Goal: find the share of Ge replaced by Si at which Co3NiGe2 (Pm) has a Young's modulus of 248.8 GPa, within 4.0 GPa. We use MACE-MPA-0 calculations in MACE. Values are available at 25, 50, 75 and 100 %. Other settings have no entries.

The first run, at 50 %, gives 219.5 GPa. The result is below the target. A second run at 100 % shows the direction. It gives 255.8 GPa. The target lies between the results at 50 % and 100 %. So the next run is at 75 %, between them. It gives 236.1 GPa. There is no setting within the tolerance. The target, 248.8 GPa, lies between the results for 75 % and 100 %. No other setting falls between these two. Of the two, 100 % is closer, with 255.8 GPa. A linear estimate for the target is about 91 %.